Among 10 crystals that contain gallium, one with a bulk modulus of 160.8 GPa is sought, within 6.0 GPa. The candidates are calculated one by one with PET-OMat-S in UPET 0.3.1.

Earlier calculations give the mean nearest-neighbour distance for every candidate. They are listed here.

| candidate | mean nearest-neighbour distance (Å) |
|---|---|
| AlGa6Sb4As3 (R3m) | 2.56 |
| Mn2GaAgSe4 (I-42m) | 2.51 |
| Al3GaIn2N6 (P3m1) | 1.95 |
| GaIn2Sb2As (Imm2) | 2.66 |
| Sc6GaInN8 (Immm) | 2.23 |
| NbVGa2Pb4O12 (I4/mmm) | 2.10 |
| NbGaCo2 (P4/mmm) | 2.54 |
| Al3GaNi4 (P4/mmm) | 2.50 |
| BaGa2 (P6/mmm) | 2.93 |
| Li3Ga (Fm-3m) | 2.75 |

The choice of candidate relies on earlier results for crystals that contain gallium. In those results, the bulk modulus is mostly lower where the mean nearest-neighbour distance is larger.

The search starts with Mn2GaAgSe4. The result is 49.7 GPa. This is too low. So a crystal with a smaller mean nearest-neighbour distance is next: Al3GaIn2N6, with 1.95 Å. It gives 156.9 GPa. The search is complete after two runs. This crystal meets the target.